Target: a mean nearest-neighbour distance of 2.578 Å ± 0.002 Å for Al2GaPtRu2 (Cmmm). Setting varied: pressure. Method: PET-OMat-S, run in UPET. Runs are possible only at the following settings: 0, 2.5, 5, 7.5 and 10 GPa.

First run: 0 GPa, giving 2.589 Å. 5 GPa is chosen next, because the value is too high and pressure usually brings the atoms closer together. It gives 2.569 Å. A linear estimate from the last two runs gives about 2.8 GPa. The next run uses the nearest setting, 2.5 GPa, and gives 2.579 Å. The result is close enough to 2.578 Å, and the search is complete after three runs.

The table lists every run, in order of execution.

```
pressure (GPa)  mean nearest-neighbour distance (Å)
0                                             2.589
5                                             2.569
2.5                                           2.579
```